# Controlling the lattice parameter a of ZnCdSe2 (P3m1) through the pressure

The question is at which pressure the lattice parameter a of ZnCdSe2 (P3m1) reaches 4.054 Å, within 0.009 Å. Calculations with PBEsol in the unnamed code provide the answer. Only the settings 0, 2, 4 and 6 GPa can be examined, as the runs are restricted to these values.

The search begins at 0 GPa, where the value is 4.124 Å. Because pressure usually shortens the lattice parameters, a result that is too high points to the side of the range where 2 GPa lies, and the run at that setting gave 4.074 Å. The last step went in the right direction but not far enough, so the next calculation is made further on, at 4 GPa. It gives 4.029 Å. Between 2 GPa and 4 GPa, two adjacent settings among those available, the result passes through the target of 4.054 Å without either one falling within the tolerance. Of these, 2 GPa is closer, at 4.074 Å, and linear interpolation suggests the target would be met at about 2.9 GPa.